A search was made for the biaxial strain in the (001) plane at which the volume per atom of Zn3Bi2S2Cl8 (C2/m) equals 23.64 Å³ to within 0.02 Å³, using PBE+D3(BJ) as implemented in GPAW. Only the settings -1.5, -1, -0.5 and 0 % can be examined, as the runs are restricted to these values.

A first run at -0.5 % produces 23.52 Å³. It is known that stretching a crystal usually gives it more volume. As the result so far was too low, the search continued with 0 %, yielding 23.65 Å³. That result falls within the tolerance, which brought the search to an end.